Finding the pressure at which NaCl (rock salt) has a desired mean nearest-neighbour distance

To establish the pressure at which the mean nearest-neighbour distance of NaCl (rock salt) equaled 2.70 Å to within 0.01 Å, a series of PBEsol calculations was run in VASP. Only the settings 0, 2, 4 and 6 GPa were available for the calculations.

A first calculation was performed at 2 GPa and yielded 2.74 Å. Because pressure usually brings the atoms closer together and the last result was too high, the search proceeded to 6 GPa. This run gave 2.66 Å.

A linear estimate based on the last two runs gave about 4.0 GPa, and the next calculation was made at the nearest setting, 4 GPa. It gave 2.69 Å. This met the target of 2.70 Å within the tolerance, completing the search after three runs.